Determination of the biaxial strain in its plane at which PtSnSe2S2 (single layer) attains a prescribed effective hole mass

The aim is to identify the biaxial strain in its plane for which the effective hole mass of PtSnSe2S2 (single layer) equals 0.400 mₑ to within 0.004 mₑ. This is addressed by calculations with GPAW 26.7.0 at the PBE level. Only the settings -1.2, 0, +1.2 and +2.4 % could be sampled in the runs.

The search is started at +2.4 %, which yields 0.479 mₑ. With the first run placed at the extreme setting and its value too high, all remaining candidates lay on one side. Of these, +1.2 % was calculated next and yielded 0.447 mₑ. A linear estimate from the last two runs places the target at about -0.6 %. The calculation is therefore performed at 0 %, the closest available setting, and yields 0.421 mₑ. Assuming a linear dependence between the last two points, the target would be reached at about -1.0 %. At -1.2 %, the nearest setting available, 0.398 mₑ is obtained. The result therefore agrees with the target of 0.400 mₑ within the tolerance, so no further runs were made. In total, four runs were required.